# Selecting a crystal with a target electron affinity from films with (010) faces

Among 13 films with (010) faces, the aim was to find one with an electron affinity of 3.56 eV within 0.10 eV. The electron affinity was calculated for one candidate at a time with LDA in Quantum ESPRESSO. These calculations were performed on structures previously relaxed with r2SCAN.

For each candidate, the band gap was already available from earlier calculations and is listed here.

| candidate | crystal structure | film | band gap (eV) |
|---|---|---|---|
| CsCN(010) | Amm2 | 8.6 Å | 4.320 |
| TlBS3(010) | P2_1/c | 5.9 Å | 1.983 |
| AlBN2(010) | Cm | 6.7 Å | 2.069 |
| NaMoO3F(010) | P2_1/m | 3.7 Å | 3.785 |
| Al3As2P(010) | Imm2 | 11.9 Å | 1.072 |
| Al2GaAs3(010) | Imm2 | 6.1 Å | 0.348 |
| KClO3(010) | P2_1/m | 16.8 Å | 5.113 |
| LiHC2O2(010) | P-1 | 14.1 Å | 2.938 |
| SnSiO4(010) | P2_12_12 | 9.8 Å | 1.871 |
| Ge2TeSe(010) | Cm | 12.1 Å | 0.674 |
| GeSe2O6(010) | P2_1/c | 7.0 Å | 3.351 |
| BaCl2(010) | Pnma | 9.4 Å | 4.795 |
| MgZn2O3(010) | Imm2 | 19.4 Å | 1.542 |

Earlier results for films with (010) faces had shown a tendency for those with a larger band gap to have a smaller electron affinity, and the search made use of this.

1. Starting with BaCl2(010), we obtained 2.08 eV.
2. As the last result was too low, the search moved to a smaller band gap and took LiHC2O2(010) (2.938 eV), giving 3.61 eV.

This matched the target of 3.56 eV within the tolerance, so this crystal was the one being looked for.